### Finding the pressure that gives Al2Au (antifluorite) the wanted density

Task: find the pressure at which the density of Al2Au (antifluorite) reaches 8.0 g/cm³, within 0.1 g/cm³. Each trial is a PET-OMat-S calculation in UPET. You may choose from 0, 4, 8, 12 and 16 GPa, and no other settings are possible.

A first calculation at 0 GPa yields 7.5 g/cm³. So far the result is too low, and it is known that pressure raises the density. The search therefore continues with 8 GPa and obtains 8.0 g/cm³. The target of 8.0 g/cm³ is now met within the tolerance, and the search is complete.